The goal is an effective hole mass of 0.674 mₑ, within 0.040 mₑ, among 13 crystals of space group F-43m. Each candidate is calculated in turn, using PBEsol in VASP. The table below lists the band gap for each candidate, as known from earlier calculations.

| candidate | band gap (eV) |
|---|---|
| Cd8Te6SeS | 0.50 |
| Al2SbAs | 0.45 |
| Sc4ZnCdO8 | 2.98 |
| Si7SnC8 | 1.33 |
| Al6GaBN8 | 3.09 |
| Li5SbO | 0.83 |
| Si5PbN8 | 2.27 |
| MgSc4CdO8 | 3.53 |
| Si7GeC8 | 1.33 |
| Si5GeN8 | 3.41 |
| TiZnGaIr | 0.33 |
| Si5SnN8 | 3.31 |
| Mg4TiSiO8 | 4.65 |

Earlier results for crystals of space group F-43m show that those with a larger band gap mostly have a larger effective hole mass. This guides the choice of candidates.

1. We start with Al2SbAs, which gives 0.185 mₑ.
2. With the result too low, we turn to Si5PbN8, which has a larger band gap (2.27 eV). Result: 0.985 mₑ.
3. Above target, so we choose a smaller band gap. Si7SnC8 (1.33 eV) gives 0.658 mₑ.

With this result, the crystal that was looked for is found after three runs.